Search among crystals of three elements for a given effective electron mass

We seek, among 11 crystals of three elements, one whose effective electron mass is 0.830 mₑ within 0.030 mₑ, calculating the effective electron mass of one candidate at a time with LDA in CP2K. All structures were first relaxed with PBEsol. Earlier calculations give the following values of band gap for the candidates.

```
candidate  structure  band gap (eV)
LaAlO3          Imma           3.60
B3PN2          I-4m2           1.27
Al2InAs3        C222           0.97
Al4GaAs5         R3m           1.15
B3PN2             Cm           1.17
LaScO3           R32           3.68
Mg3Zn5O8          Cm           1.39
Ga3AlN4         P3m1           2.33
Ga3AlN4           Pm           2.40
InB3N4         P-43m           3.43
Ge2N2O        Cmc2_1           2.71
```

For crystals of three elements, earlier results indicate that band gap and effective electron mass mostly rise together: a larger band gap usually means a larger effective electron mass. The next candidate is picked on this basis. Run 1, LaAlO3: 0.510 mₑ. Too low. Next candidate, larger in band gap: LaScO3 (3.68 eV), with 0.841 mₑ. The target is 0.830 mₑ, and this crystal meets it. Total: two runs.